### Matching a prescribed formation energy within crystals that contain zinc

Among 12 crystals that contain zinc, one with a formation energy of -0.775 eV/atom within 0.080 eV/atom is sought. Candidates are calculated one after another using r2SCAN in VASP.

The following table gives the known mean atomic mass of every candidate.

| candidate | structure | mean atomic mass (u) |
|---|---|---|
| Zn4HgTe5 | I-4 | 110 |
| Mg3ZnO4 | P-6m2 | 25 |
| ZnAsS | Pnma | 57 |
| ZnAg2GeTe4 | I-4 | 108 |
| Zn3Bi2 | Pn-3m | 123 |
| Zn3TeSeS | Imm2 | 72 |
| Zn3CdO4 | I-42m | 47 |
| ZnHg3Se4 | Cm | 123 |
| ZnBeTe2 | P3m1 | 82 |
| Zn6Te4SeS | C222 | 84 |
| Na6ZnGe2 | C2/m | 39 |
| ZnSiO3 | Cm | 28 |

Among crystals that contain zinc, a higher mean atomic mass has in earlier results mostly gone together with a higher formation energy, and the selection follows this relation.

1. The search begins with ZnBeTe2, whose formation energy comes out as -0.482 eV/atom.
2. The value lies above the target. The search therefore moves to Zn3TeSeS, with a lower mean atomic mass of 72 u, and obtains -0.757 eV/atom.

With its result inside the tolerance, this crystal is the one sought, and no further candidates are examined.